Among 10 crystals that contain molybdenum, a crystal with a Debye temperature of 324.27 K, within 10.00 K, was sought. Candidates were calculated one after another with MACE-MPA-0 in MACE 0.3.16. The mean atomic mass was already known for every candidate, as listed below.

\begin{tabular}{lrr}
\hline
candidate & structure & mean atomic mass (u) \\
\hline
Na2ZrMoO6 & R3 & 32.9 \\
TaNbMo2 & Heusler & 116.4 \\
Ta2VMoC4 & C2/m & 69.6 \\
TiAlMoC & P6\_3mc & 45.7 \\
CuMo & P4/mmm & 79.7 \\
TaCo6Mo & P4/mmm & 78.8 \\
CrW3Mo2N6 & C2/m & 73.3 \\
TiCoMo & Ima2 & 67.6 \\
Re2MoO9 & Cmmm & 51.0 \\
ReMo3Sb2S4 & Pm & 84.6 \\
\hline
\end{tabular}

Among crystals that contain molybdenum, a higher mean atomic mass had mostly gone with a lower Debye temperature in earlier results, and the candidates were chosen accordingly. The first candidate was TiAlMoC, with a Debye temperature of 602.86 K. A result that high called for a higher mean atomic mass. The next candidate, ReMo3Sb2S4, with a mean atomic mass of 84.6 u, gave 323.86 K. This was the crystal that had been looked for, and the search ended.